For K3LiO2 (Pn-3m), the pressure is varied until the change in volume per atom is within 0.7 % of -14.4 %. The runs use PBEsol in CP2K. Only the following settings can be computed: 4, 8, 12 and 16 GPa.

A first run at 4 GPa yields -8.8 %. The first run used the setting at one end of the range. Its value was too high. Only settings on one side are left, so 12 GPa is next. It gives -19.1 %. A straight line through the last two runs reaches the target at about 8.3 GPa. The nearest available setting is 8 GPa, which gives -14.7 %. This is within the tolerance, and the search ends here.